## Searching crystals of four elements for a wanted effective hole mass

I looked for an effective hole mass of 1.00 mₑ, within 0.05 mₑ, among 11 crystals of four elements. Each candidate was calculated in turn, using PBE+D3(BJ) in GPAW 26.7.0. Before these runs, the structures were relaxed with a different method, PBE. From earlier calculations, the candidates have the following band gaps.

| candidate | structure | band gap (eV) |
|---|---|---|
| AlGaIn2O6 | Cm | 1.38 |
| LaLuAl2O6 | I-42m | 3.91 |
| Sr6BiSbN2 | Fm-3m | 0.32 |
| AlGa5SbP5 | Cm | 0.33 |
| SrAlInS4 | Ama2 | 2.72 |
| Al6SbAs3P2 | Cm | 1.33 |
| Zn2CdHgTe4 | Cm | 0.34 |
| Zn3CdSe2S2 | Fmm2 | 1.18 |
| MgZnCdS3 | P3m1 | 1.69 |
| AlGa5As3P3 | Pm | 1.00 |
| NaBiP2Se6 | P2_1 | 1.69 |

For crystals of four elements, earlier results show a clear trend. A larger band gap usually means a larger effective hole mass. So I picked candidates with that in mind. I started with LaLuAl2O6, which gave 1.08 mₑ. That is too high, so I picked a crystal with a smaller band gap: MgZnCdS3, at 1.69 eV. It gave 0.47 mₑ. The result was below the target. So I went to a larger band gap and chose SrAlInS4 (2.72 eV). That gave 1.02 mₑ. This one fits, so I stopped here.